For In4SbAsP2 (Pmm2), we search for the share of In replaced by Al that brings the lattice parameter b to 8.33 Å, allowing a deviation of 0.02 Å. All runs use PBE in VASP. Only the following settings are available for runs: 0, 25, 50, 75 and 100 %.

The first run, at 0 %, gives 8.76 Å. The result at the extreme setting exceeds the target, which leaves settings on a single side. Of these, 50 % is the next to run, and it returns 8.36 Å. Still short of the target, we go on in the same direction to 75 %, which yields 8.28 Å. No setting meets the target of 8.33 Å. Its value lies between the results for the neighbouring settings 50 % and 75 %, but both miss the tolerance. The nearer one is 50 %, which gives 8.36 Å. Interpolating linearly between them, the target would be reached at about 59 %.